**Screening crystals of space group R3m for a target formation energy**

The goal is a formation energy of -0.326 eV/atom, with a tolerance of 0.020 eV/atom. We go through 11 crystals of space group R3m one at a time and calculate the formation energy with PBEsol+D3(BJ) in VASP. Earlier calculations give the mean nearest-neighbour distance of each candidate, as listed below.

| candidate | mean nearest-neighbour distance (Å) |
|---|---|
| BiSbTe2Se | 2.99 |
| Al2TeSe | 2.53 |
| NaHS | 1.74 |
| AlCuSe2 | 2.34 |
| ZnCdAsBr | 2.47 |
| ZnCdAsCl | 2.45 |
| LiAlSe2 | 2.34 |
| AlAgSe2 | 2.40 |
| In2TeSe | 2.72 |
| In2SeS | 2.57 |
| Zn2In2S5 | 2.36 |

Earlier results for crystals of space group R3m show that those with a larger mean nearest-neighbour distance mostly have a higher formation energy. This guides the choice of the next candidate. A calculation on ZnCdAsCl opens the search and returns -0.197 eV/atom. The result lies above the target. We move to a smaller mean nearest-neighbour distance and take AlCuSe2 (2.34 Å), which yields -0.446 eV/atom. From a straight line through the two latest points, the target lies at a mean nearest-neighbour distance of about 2.39 Å. Among the rest, AlAgSe2 with 2.40 Å is closest. It returns -0.335 eV/atom. This crystal is the one the search looks for, so the search ends here.